A wanted maximum zone-centre phonon frequency without LO shift among crystals that contain selenium

Question: which of 13 crystals that contain selenium reaches a maximum zone-centre phonon frequency without LO shift of 452.58 cm⁻¹, within 6.00 cm⁻¹? I answer it one calculation at a time, with SevenNet-l3i5+D3(BJ) in SevenNet.

Each candidate's mean nearest-neighbour distance, taken from earlier calculations, is shown below.

| candidate | mean nearest-neighbour distance (Å) |
|---|---|
| Sn4Se5S3 (Cm) | 2.65 |
| In4TeSeS2 (Cm) | 2.59 |
| Zn2Cd5HgSe8 (P3m1) | 2.59 |
| WMoSe2S2 (P-6m2) | 2.47 |
| Cd7HgSe2S6 (Cm) | 2.56 |
| HfSeS (P2_1/m) | 2.57 |
| In2SeS (R3m) | 2.60 |
| GaIn5Se6 (Cm) | 2.61 |
| InSe (R3m) | 2.66 |
| HfSeS (P3m1) | 2.58 |
| In4Se3S (Pm) | 2.61 |
| ZrHfSe3S (Pm) | 2.61 |
| Mg4Cd3Se3S4 (R3m) | 2.49 |

Previous results for crystals that contain selenium link mean nearest-neighbour distance and maximum zone-centre phonon frequency without LO shift. Those with a larger mean nearest-neighbour distance mostly have a lower maximum zone-centre phonon frequency without LO shift, and I choose on that basis.

First candidate: In2SeS. Result: 263.49 cm⁻¹.

Below target. The next choice is Mg4Cd3Se3S4, with a smaller mean nearest-neighbour distance of 2.49 Å, giving 368.12 cm⁻¹.

That is below the target. Next is WMoSe2S2, with a smaller mean nearest-neighbour distance of 2.47 Å. Result: 455.76 cm⁻¹.

So this is the one, and I stop here.